This search aims to find the biaxial strain in the (0001) plane at which Cd2TeSe (R3m) attains a mean nearest-neighbour distance of 2.664 Å, to within 0.002 Å, using PBEsol calculations in VASP. Only the settings -2, -1, 0, +1 and +2 % were available for the calculations, and any answer must be drawn from them.

A first calculation at -1 % gives 2.673 Å. The value so far was too high. Because stretching a crystal usually moves its atoms apart, the next run used -2 %, which gave 2.665 Å. The result falls within the tolerance, which ends the search after two runs.